# Screening of crystals of three elements for a target minimum direct gap

Among 12 crystals of three elements, a crystal with a minimum direct gap of 2.160 eV, within 0.200 eV, was sought. The minimum direct gap was calculated for one candidate at a time with PBEsol0 in VASP 6.6.1. Atomic positions and cell parameters were taken from earlier relaxations with PBE.

Known values of the mean atomic mass for the candidates are as follows.

| candidate | structure | mean atomic mass (u) |
|---|---|---|
| Rb4SnS4 | P-43m | 65.4 |
| B3PN2 | Imm2 | 15.2 |
| CuSbSe2 | Pnma | 85.8 |
| K2CuAs | Cmcm | 54.2 |
| TiSiO4 | P2 | 23.3 |
| KNbO3 | Amm2 | 36.0 |
| PbTiO3 | P4mm | 60.6 |
| Al5InN6 | P2/m | 27.8 |
| Hf2GeN4 | Pm | 69.4 |
| Lu2Si2O7 | C2/m | 47.1 |
| MgHgSe2 | P3m1 | 95.7 |
| TiSiO4 | C2 | 23.3 |

Among crystals of three elements, a higher mean atomic mass has mostly gone with a smaller minimum direct gap in earlier results, and the selection was made accordingly. For TiSiO4 (C2), the first candidate, the calculated minimum direct gap is 6.231 eV. Too high. Moving to a higher mean atomic mass, the next candidate is CuSbSe2 (85.8 u), which yields 1.964 eV. This crystal is the one sought, and the search ends after two runs.